Goal for Ge2Pb2Te3Se3 (Cm): find the biaxial strain in the (001) plane at which its strain normal to the plane reaches 4.86 %, within 0.50 %. We calculate this with rVV10 in the unnamed plane-wave code. The available settings are limited to -3, -1.5, +1.5 and +3 %, and the answer must be sought among these.

First run at +3 %: -4.52 %. The value so far is too low. Since a crystal that is stretched in a plane usually gets thinner across it, the next run uses +1.5 %, which gives -2.25 %. A straight line through the last two runs hits the target at about -3.2 %. The nearest available setting is -3 %, which gives 4.72 %. That matches 4.86 % within the tolerance. Search finished.